Among 15 crystals of space group Fmm2 that contain tellurium, which one reaches a density of 6.81 g/cm³, within 0.09 g/cm³? We calculate the density with PBEsol in GPAW 26.7.0, candidate by candidate. Each candidate's mean atomic mass is known in advance, as follows:

<table>
<tr><th>candidate</th><th>mean atomic mass (u)</th></tr>
<tr><td>FeCu2SiTe4</td><td>90.2</td></tr>
<tr><td>Mg2Zn2Te3Se</td><td>80.1</td></tr>
<tr><td>Cu2HgGeTe2S2</td><td>90.0</td></tr>
<tr><td>Ag2HgSnTe4</td><td>130.7</td></tr>
<tr><td>Li2Ga2Te3Se</td><td>76.9</td></tr>
<tr><td>Ga2Tl2Te3Se</td><td>126.2</td></tr>
<tr><td>Ga4GeSb2Te</td><td>90.3</td></tr>
<tr><td>Na2Ga2Te3Se</td><td>80.9</td></tr>
<tr><td>Ga2Tl2TeSe2S</td><td>108.2</td></tr>
<tr><td>Cu2HgSnTe4</td><td>119.6</td></tr>
<tr><td>MnAl2Te4</td><td>88.5</td></tr>
<tr><td>Ga2In2TeSe3</td><td>91.7</td></tr>
<tr><td>Cu3SbTe4</td><td>102.8</td></tr>
<tr><td>In4Te2SeS</td><td>103.2</td></tr>
<tr><td>Cu3BiTe4</td><td>113.8</td></tr>
</table>

For crystals of space group Fmm2 that contain tellurium, mean atomic mass and density tend to rise together. A higher mean atomic mass mostly means a higher density. This trend steers the search. The search begins with MnAl2Te4, which gives 4.87 g/cm³. Below the target, so we move to a higher mean atomic mass. Ga2Tl2Te3Se (126.2 u) yields 7.38 g/cm³. Drawing a straight line through the last two results gives about 117.6 u for the mean atomic mass. Of those left, Cu2HgSnTe4 (119.6 u) is nearest: 6.74 g/cm³. The target was 6.81 g/cm³. This crystal meets it, so the search stops here.